**Matching a desired mean nearest-neighbour distance within crystals that contain tin**

A mean nearest-neighbour distance of 1.8569 Å, within 0.0300 Å, was sought among 15 crystals that contain tin by calculating one candidate at a time with CHGNet 0.3.0+D3(BJ) in the chgnet package. Each candidate's mean atomic mass, known beforehand, is shown below.

```
candidate   structure  mean atomic mass (u)
GeSnO4        P-42_1m                  42.6
HfSn3S8         P-3m1                  65.9
Sr2HfSnO6        P4/m                  56.8
HfSn3Te8        P-3m1                 129.6
TiSn2Se4S2       P3m1                  73.9
Zn2SiSnO6          R3                  37.4
Ba2SnO4        I4/mmm                  65.3
HfSnS4          P-3m1                  70.9
Ca3SnO          Pm-3m                  51.0
CdSnO2           P4mm                  65.8
SnO2           P6_3mc                  50.2
SnS2        CdI2 type                  60.9
Zr2PtSnS8        C2/m                  62.7
Hf3SnO8          P3m1                  65.2
Sr2TiSnO6        I4/m                  43.8
```

Earlier results for crystals that contain tin show that those with a higher mean atomic mass mostly have a larger mean nearest-neighbour distance. This relation was used to guide the choice of candidates.

A value of 2.5990 Å was obtained for the first candidate, Ca3SnO. The target having been exceeded, GeSnO4 was chosen for its lower mean atomic mass of 42.6 u. Its calculation gave 1.9334 Å. Too high a result led to the choice of a crystal with a lower mean atomic mass, namely Zn2SiSnO6 (37.4 u), which yielded 1.8729 Å. With 1.8729 Å, Zn2SiSnO6 lies within the tolerance of the target. The search required three runs.